Matching a target volume per atom within a set of crystals that contain oxygen

Which of 15 crystals that contain oxygen has a volume per atom of 11.074 Å³, within 0.400 Å³? Candidates were calculated one after another with PBEsol in VASP.

Already known for all candidates, the mean atomic mass is shown below.

| candidate | mean atomic mass (u) |
|---|---|
| LiHg3O2 (R-3m) | 106.78 |
| Mg3Sn2O5 (I4/mmm) | 39.03 |
| GdScO3 (Pnma) | 50.04 |
| CeCoO3 (R-3c) | 49.41 |
| KSmO2 (P6_3/mmc) | 55.36 |
| MgSnO3 (Cmcm) | 38.20 |
| Sr2ScAsO6 (P4/mmm) | 39.11 |
| SrAl2SnO6 (R32) | 35.63 |
| YIn3O6 (Pm) | 52.94 |
| Al3WMo2O12 (C2/m) | 36.04 |
| Y2TiSiO7 (Cm) | 33.25 |
| MgZnCd2O4 (Cmc2_1) | 47.31 |
| Cs2CoO2 (I4/mmm) | 71.35 |
| Nb3WO8 (P2/m) | 49.21 |
| NbIr2RuO8 (Imm2) | 58.87 |

Guided by earlier results for crystals that contain oxygen, candidates were chosen on the basis that a higher mean atomic mass mostly goes with a larger volume per atom among them. We began with Al3WMo2O12, whose volume per atom comes out as 9.987 Å³. The result falls short of the target. Moving to a higher mean atomic mass, we calculated Sr2ScAsO6 (39.11 u) and obtained 12.238 Å³. Next, MgSnO3 was chosen for its lower mean atomic mass of 38.20 u, since the previous value was too high. It yields 10.861 Å³. Accordingly, this is the crystal being sought, found after three runs.